The target is a formation energy of −2.23 eV/atom, within 0.02 eV/atom. The candidates are 9 crystals that contain iron. Each run uses PBEsol in VASP 6.6.1 on one candidate.

For each candidate, the mean nearest-neighbour distance is already known from previous calculations. The table collects these values.

\begin{tabular}{lrr}
\hline
candidate & structure & mean nearest-neighbour distance (Å) \\
\hline
KZr2FeO6 & P4/mmm & 2.186 \\
Fe13Co3 & P4/mmm & 2.423 \\
Fe2Ni5Pt & P4/mmm & 2.477 \\
CrFeSiGe & P2\_1 & 2.312 \\
Fe2Ni5Pt & Pmmm & 2.477 \\
Fe2Pt & CdI2 type & 2.587 \\
FeCo8Se6S2 & I4/mmm & 2.216 \\
FeNiPd & Imm2 & 2.526 \\
Fe3Te4 & C2/m & 2.536 \\
\hline
\end{tabular}

For crystals that contain iron, earlier results link mean nearest-neighbour distance and formation energy. A higher value of one mostly comes with a higher value of the other. The choice of candidates follows this.

1. The search starts with Fe2Ni5Pt (P4/mmm). The result is −0.11 eV/atom.
2. Too high a value calls for a smaller mean nearest-neighbour distance. The next candidate is KZr2FeO6, at 2.186 Å. The result is −2.23 eV/atom.

The result matches the target of −2.23 eV/atom within the tolerance. The search ends with this crystal.